## Tuning the volume per atom of AlGaInAs3 (Imm2) by strain along [010] under uniaxial stress

We run UPET with PET-OMat-S at several values of the strain along [010] under uniaxial stress until the volume per atom of AlGaInAs3 (Imm2) lies within 0.010 Å³ of 25.417 Å³. The setup permits runs at -1.5, -1, -0.5 and 0 %. No intermediate or further settings enter the calculation.

At −1.5 %, the first calculation yields 25.349 Å³. The current value is too low. Since stretching a crystal usually gives it more volume, the search moves to −0.5 %, which gives 25.477 Å³. A straight line through the last two runs reaches the target at about −0.97 %. The nearest available setting is −1 %, and it gives 25.414 Å³. That meets the tolerance, so no further run is needed.